The workflow calculates the bulk modulus of 11 crystals of three elements, one at a time. It stops when a result lies within 8.0 GPa of 56.3 GPa. The calculations use optB88-vdW in SIESTA.

Earlier calculations give the mean nearest-neighbour distance for every candidate. They are listed below.

| candidate | mean nearest-neighbour distance (Å) |
|---|---|
| ZnSiN2 (R-3m) | 2.012 |
| TaBiBr8 (P2/m) | 2.602 |
| In4Sb3P (P-43m) | 2.736 |
| GaInAs2 (P-4m2) | 2.564 |
| RbZnCl3 (P6_3/mmc) | 2.693 |
| Sn4Se3S (Pm-3m) | 3.037 |
| ZnNi2Re (Pmmm) | 2.561 |
| AlIO (Pmmn) | 2.184 |
| BaTaO3 (cubic perovskite) | 2.228 |
| ZrHfN2 (P4/mmm) | 2.289 |
| Ge3SnS4 (Pm) | 2.533 |

Earlier results cover crystals of three elements. They show that a larger mean nearest-neighbour distance mostly comes with a lower bulk modulus. The workflow uses this to pick candidates.

1. The first candidate is RbZnCl3. Its bulk modulus comes out as 23.7 GPa.
2. The target is higher than this result. The next choice is GaInAs2, whose mean nearest-neighbour distance is smaller, at 2.564 Å. It gives 52.9 GPa.

The sought crystal has been found. No further candidates are checked.